Search of crystals of three elements for a crystal of given maximum zone-centre phonon frequency without LO shift

I search 16 crystals of three elements for a maximum zone-centre phonon frequency without LO shift of 779.3 cm⁻¹ ± 20.0 cm⁻¹, calculating one candidate after another with PBEsol in VASP 6.6.1.

Known volumes per atom from earlier calculations, one per candidate:

| candidate | structure | volume per atom (Å³) |
|---|---|---|
| HfGeO4 | P2_12_12 | 10.63 |
| Nb3CN2 | Amm2 | 11.47 |
| Cd3Te2Se | I4/mmm | 25.65 |
| CsIO3 | R3m | 19.53 |
| K3NbO8 | I-42m | 14.93 |
| LiInSe2 | R-3m | 21.10 |
| Li8ZrO6 | R-3 | 8.84 |
| MgCd2S3 | P3m1 | 24.03 |
| Zn3CdS4 | P3m1 | 20.55 |
| Zr3Si3N8 | R3 | 11.66 |
| MgNi2Ge | Heusler | 12.41 |
| GeSnO4 | P-4m2 | 10.64 |
| Cd2PI | P3m1 | 30.97 |
| Zn4CdS5 | I-4m2 | 20.26 |
| ScAl2N3 | I-4m2 | 11.67 |
| SrAs2O6 | P-31m | 12.57 |

Among crystals of three elements, a larger volume per atom has mostly gone with a lower maximum zone-centre phonon frequency without LO shift in earlier results. This guides which candidate I try next. The first candidate is Cd3Te2Se, and its maximum zone-centre phonon frequency without LO shift comes out as 134.4 cm⁻¹. Too low. I pick HfGeO4, with a smaller volume per atom of 10.63 Å³, and get 769.5 cm⁻¹. It matches the target of 779.3 cm⁻¹, and I stop after two runs.